At which biaxial strain in the (001) plane does the minimum direct gap of SrCaTi2O6 (Amm2) come to 4.831 eV? The tolerance is 0.001 eV. Runs are done with PBE0 in VASP. Geometry relaxation was done separately, using r2SCAN. The choice is limited to -3, -2, -1 and 0 %. Runs at other settings are not possible.

The search starts at -2 %, which gives 4.828 eV. Below target. With one point the trend is unknown, so -1 % is tried next. Result: 4.731 eV. The last step went the wrong way. The next run is at -3 %, on the other side. It gives 4.831 eV. The target was 4.831 eV. This result is within the tolerance. No further runs are needed.